This section locates the share of Sn replaced by Si at which the calculated lattice parameter a of Ge11Sn5 (Pm) equals 7.356 Å, within 0.020 Å. All runs use SevenNet-l3i5 in SevenNet. Only the settings 0, 40, 60, 80 and 100 % are admissible for the calculations.

Starting from 60 %, the calculation gives 7.136 Å. With the result below the target and only one point available, a run at 0 % tests the direction. It returns 7.360 Å. This value falls inside the tolerance, which concludes the search. Linear interpolation places exactly 7.356 Å at roughly 1.1 %.